At which biaxial strain in its plane does the ionisation energy of Bi2TeSe2 (single layer) reach 5.89 eV, within 0.01 eV? Calculations with PBE in GPAW 26.7.0 are used to find it. No settings other than -2, -1, 0, +1 and +2 % can be run.

A first calculation at 0 % yields 5.94 eV.

Since one run cannot show the direction, and the value is above the target, the next run is at +2 %. It yields 6.03 eV.

A straight line through the last two runs reaches the target at about -1.1 %. The nearest available setting is -1 %, which gives 5.89 eV.

That meets the target of 5.89 eV. Search complete.